Goal: among 14 crystals that contain neodymium, find one with a net spin moment per atom of 0.7 μB within 0.1 μB. Each candidate is calculated in turn with PBEsol using the unnamed plane-wave code. The volume per atom of each candidate is known from earlier calculations, as listed below.

| candidate | structure | volume per atom (Å³) |
|---|---|---|
| NdS | rock salt | 22.85 |
| Li2NdSm | Heusler | 28.02 |
| NdFeAsO | P4/nmm | 15.43 |
| Nd2MnO4 | Fmmm | 12.59 |
| NdSmZn2 | Heusler | 23.54 |
| NdCdPd | P-62m | 22.20 |
| LaNd3S4 | Pm-3m | 23.30 |
| NdAl2BO6 | R32 | 9.68 |
| Nd2TeS2 | P-3m1 | 27.14 |
| NdB6 | Pm-3m | 9.93 |
| Nd2SeO2 | P-3m1 | 18.39 |
| CaNdMg4 | F-43m | 27.36 |
| NdGa3 | Cu3Au type | 19.28 |
| Nd2CoO4 | Fmmm | 12.06 |

For crystals that contain neodymium, a larger volume per atom has mostly gone with a larger net spin moment per atom in earlier results. The choice is guided by that.

1. For Nd2CoO4, the first candidate, the net spin moment per atom is 0.0 μB.
2. Since the result falls short of the target, Nd2SeO2 follows, with a larger volume per atom of 18.39 Å³, and yields 1.2 μB.
3. Linear estimate: a volume per atom near 15.75 Å³. The closest remaining candidate is NdFeAsO at 15.43 Å³, which yields 0.7 μB.

This crystal is the one sought, matching 0.7 μB. The search ends after three runs.